## Dependence of the mean nearest-neighbour distance of NiAs (NiAs type) on pressure

The question addressed here is at which pressure the mean nearest-neighbour distance of NiAs (NiAs type) reaches 2.37 Å, within 0.01 Å. It is answered by PBEsol calculations in VASP. The set of settings at which runs are possible is limited to 0, 5, 10 and 15 GPa.

The first run, at 5 GPa, gives 2.39 Å. The current value is too high. It is known that pressure usually brings the atoms closer together. The search therefore moves to 15 GPa, which yields 2.35 Å. A linear estimate from the last two runs gives about 10.0 GPa. Since 10 GPa is the nearest available setting, it is used next, yielding 2.37 Å. This value meets the target of 2.37 Å within the tolerance, and no further run is needed.

A complete record of the runs described above, in the order in which they were made, is given in the following table.

```
pressure (GPa)  mean nearest-neighbour distance (Å)
5                                              2.39
15                                             2.35
10                                             2.37
```